The target was a band gap of 0.66 eV for Ge (P6_3/mmc), within 0.05 eV, reached by varying the thickness of a hydrogen-capped film with (10-10) faces. The calculations used PBEsol in the unnamed plane-wave code. Runs were possible only at 3.5, 6.9, 10.4 and 13.9 Å.

The search started at 6.9 Å, which gave 0.93 eV.

The value was above the target. With a single run the direction was unknown, so a second run followed at 10.4 Å, giving 0.65 eV.

The tolerance was met at this point, and the search for 0.66 eV was complete.